# The share of Bi replaced by Sb at which YBi (rock salt) reaches the target Poisson's ratio

The aim is to find the share of Bi replaced by Sb at which YBi (rock salt) has a Poisson's ratio of 0.2507, to within 0.0006. Each run uses PBE in the unnamed plane-wave code. The accessible settings are limited to 0, 25, 50, 75 and 100 %.

Run one is made at 0 % and gives 0.2632. A value too high at the extreme setting leaves settings on one side only. Of these, 50 % comes next. Its result is 0.2533.

Since the last change fell short of the target, the search goes further, to 75 %. It yields 0.2519. A straight line through the last two runs reaches the target at about 96 %. The nearest available setting is 100 %, which gives 0.2505. This is within the tolerance, and the search ends.